On the pressure required for a given minimum direct gap in In2Ge2O7 (C2/m)

This page records a search for the pressure that brings the minimum direct gap of In2Ge2O7 (C2/m) to 2.074 eV (tolerance 0.030 eV), using PBE as implemented in VASP. Results can be obtained at 0, 2.5, 5, 7.5 and 10 GPa, but not at intermediate or further settings.

Starting at 0 GPa, the calculation returns 1.764 eV. The value from the first run, taken at an end of the range, was too low. Since the search cannot go further in that direction, it proceeds to 2.5 GPa, where the value is 1.917 eV. The last two runs, joined by a straight line, point to approximately 5.1 GPa. At 5 GPa, the closest available setting, the value is 2.056 eV. As this lies within the tolerance around the target value, 2.074 eV, the search stops here after three runs.